Target minimum direct gap of CdSe (zinc blende) and the corresponding thickness of a film with (110) faces

The question is at which thickness of a film with (110) faces the minimum direct gap of CdSe (zinc blende) comes to 1.364 eV, within 0.020 eV. It was answered by calculations with PBE using VASP. The settings available for the runs are limited to 6.6, 8.7, 10.9 and 13.1 Å.

At 13.1 Å, the first calculation yielded 1.124 eV.

Since the first run, at the outermost setting, gave too low a value, only one direction was left open. Accordingly, 8.7 Å was examined next, and 1.358 eV was obtained. This lies within the tolerance, and the search was ended after two runs.